Biaxial strain in the (001) plane and the volume per atom of TiO2 (Pbca)

At which biaxial strain in the (001) plane does the volume per atom of TiO2 (Pbca) reach 10.74 Å³, within 0.02 Å³? Calculations with Buckingham in LAMMPS answer this question. For this search, the permitted settings are -1.5, -0.75, 0, +0.75 and +1.5 % and no others.

At 0 %, the first run gives 10.57 Å³. It is known that stretching a crystal usually gives it more volume. As the current value is too low, the next setting is +0.75 %, and it gives 10.65 Å³. Drawing a straight line through the last two results puts the target near +1.59 %, so the next run is at +1.5 %. It gives 10.74 Å³. This lies within the tolerance, and the search ends here.